The question here is simple: which shear strain between [0001] and [1-100] gives Co8Si7Ge (R3) a mean nearest-neighbour distance of 2.300 Å, to within 0.001 Å? We answer it step by step with MACE-MPA-0 calculations in MACE 0.3.16. Each calculation has to use one of the settings listed here: 0, +1.8, +3.6 and +5.4 %.

Our first calculation is at 0 %. The result is 2.318 Å. Our first run sat at one end of the range of settings, and the value it gave was too high. The only way forward is towards the other end, so we try +3.6 % next and obtain 2.308 Å. The last two runs define a straight line, which crosses the target near +6.5 %. The closest setting on offer is +5.4 %. It gives 2.300 Å. This lies within the tolerance, so the search is finished after three runs.